**Which of the crystals that contain bromine has the wanted density**

Here, 11 crystals that contain bromine are candidates, and the task is to find one whose density is 6.5 g/cm³, within 0.1 g/cm³. Density is calculated for each in turn with MS2 in VASP 6.6.1.

The mean atomic mass of each candidate is already known and is listed below.

| candidate | structure | mean atomic mass (u) |
|---|---|---|
| CsCdBr3 | cubic perovskite | 97 |
| KTlBr2 | P-3m1 | 101 |
| Tl3I2Br | P-6m2 | 158 |
| CsSnIBrCl | Pmmm | 99 |
| Ca2SnPBr3 | P4/mmm | 67 |
| RbBr | rock salt | 83 |
| Ag4Br3Cl | Pm-3m | 88 |
| Ca6As3BrCl2 | P31m | 51 |
| CsBr | CsCl type | 106 |
| Ca2AsBr | P3m1 | 59 |
| In3I2Br | P-6m2 | 113 |

The choice is guided by earlier results for crystals that contain bromine: those with a higher mean atomic mass mostly have a higher density.

Ca2AsBr is the first candidate. Its density is 3.1 g/cm³. Since the result is too low, In3I2Br is chosen for its higher mean atomic mass (113 u). It gives 4.8 g/cm³. Tl3I2Br follows, as its mean atomic mass of 158 u is higher and the last result was too low. The result is 6.5 g/cm³. Here the result falls within the tolerance, identifying this crystal as the one looked for.